Calculations with SIESTA at the LDA level are employed to determine the biaxial strain in the (100) plane at which the density of ZnBeTeSe (Pmm2) equals 5.245 g/cm³ within 0.020 g/cm³. It should be kept in mind that the available settings are limited to 0, +1.2, +2.4 and +3.6 %.

The first run, at +1.2 %, gives 5.341 g/cm³. The result so far was too high, and since stretching a crystal usually lowers its density, the next run used +3.6 %, which gave 5.123 g/cm³. A linear estimate based on the two latest runs gives roughly +2.3 %, and the calculation at the closest available setting, +2.4 %, returns 5.232 g/cm³. Since this meets the target of 5.245 g/cm³ within the tolerance, the search ended here, having required three runs in all.

For reference, the table below lists every run discussed so far, arranged in the sequence in which it was performed.

| strain (%) | density (g/cm³) |
|---|---|
| 1.2 | 5.341 |
| 3.6 | 5.123 |
| 2.4 | 5.232 |